We have 12 crystals of space group I-4, and we want to find one with a band gap of 2.18 eV, within 0.20 eV. The band gap is calculated with PBEsol in Quantum ESPRESSO, one candidate at a time. Before these calculations, the crystal structures had been relaxed with PBE.

For each candidate, the mean atomic mass is already available. The table below lists it.

| candidate | mean atomic mass (u) |
|---|---|
| Hf2ZnGeP4 | 77.4 |
| ZnAlInSe4 | 74.7 |
| Cu2HgSiTe4 | 108.3 |
| Zr2SiGeO8 | 34.3 |
| SrCaWMoO8 | 44.6 |
| AlNO4 | 17.5 |
| ZrHfTi2O8 | 41.1 |
| SnSiO4 | 35.1 |
| Sc2CdS4 | 47.2 |
| BaSrCuWO6 | 56.8 |
| ZnSi2GeP4 | 39.8 |
| ZnIn2Se4 | 87.3 |

Among crystals of space group I-4, a higher mean atomic mass mostly goes together with a smaller band gap, as earlier results show. This gives us a useful hint for choosing the next candidate.

The first candidate is ZrHfTi2O8. Its band gap comes out as 3.15 eV. To bring the value down, a crystal with a higher mean atomic mass is needed. BaSrCuWO6, with a mean atomic mass of 56.8 u, gives 0.00 eV. A straight line through the last two results puts the target at a mean atomic mass of about 45.9 u. Of the candidates left, SrCaWMoO8 comes nearest, with 44.6 u, and it gives 3.65 eV. The last two results define a straight line, and that line meets the target at a mean atomic mass of about 49.5 u. Of the remaining candidates, Sc2CdS4, with 47.2 u, is the best match. It gives 2.29 eV. That is within the tolerance, which means we have found the crystal we wanted.